# Ba2HfSe2S2 (I4/mmm): locating a target minimum direct gap as a function of biaxial strain in the (001) plane

A target minimum direct gap of 1.86 eV for Ba2HfSe2S2 (I4/mmm), within 0.01 eV, is approached by varying the biaxial strain in the (001) plane, with each run computed using DD-r2SCANH in the unnamed code. All calculations were carried out on structures previously relaxed with HSE06. Only the settings -1.2, 0, +1.2 and +2.4 % were accessible to the calculations.

The first run, at 0 %, gives 1.80 eV.

The result is too low. Since a single run does not indicate which direction to take, a further calculation at +2.4 % is made, yielding 1.92 eV.

Linear estimation based on the last two runs gives a setting of about +1.2 %. The run at +1.2 %, the closest available, results in 1.86 eV.

This result is within the tolerance, so the search was concluded.